**Choice of biaxial strain in the (0001) plane for a required mean nearest-neighbour distance in CaH2O2 (P-3m1)**

For CaH2O2 (P-3m1), which biaxial strain in the (0001) plane gives a mean nearest-neighbour distance of 1.2638 Å within 0.0006 Å? Calculations with PBE+D3(BJ) in VASP 6.6.1 answer this. The run grid is fixed at 0, +1.5, +3 and +4.5 %. Points between these settings cannot be run.

The first run is at 0 %. It gives 1.2524 Å. The last result was too low. The next step follows because stretching a crystal usually moves its atoms apart. It is +1.5 %, which gives 1.2561 Å. A linear estimate puts the target near +4.6 %. The run at +4.5 %, the nearest available, gives 1.2639 Å. This falls within the tolerance, and the search is done.